We want to find the share of In replaced by Ga at which the mean nearest-neighbour distance of InSb (zinc blende) reaches 2.88 Å, within 0.01 Å. To answer this, we run calculations with SevenNet-l3i5 in SevenNet. We can only run the calculations at 0, 25, 50, 75 and 100 %.

We begin with a run at 25 %, which gives 2.78 Å.

Because the result is too low and one run gives no direction, we add a run at 50 %, which yields 2.75 Å.

Since the last step moves the result away from the target, we turn around and run at 0 %. It yields 2.88 Å.

Since the value is within the tolerance, the search ends.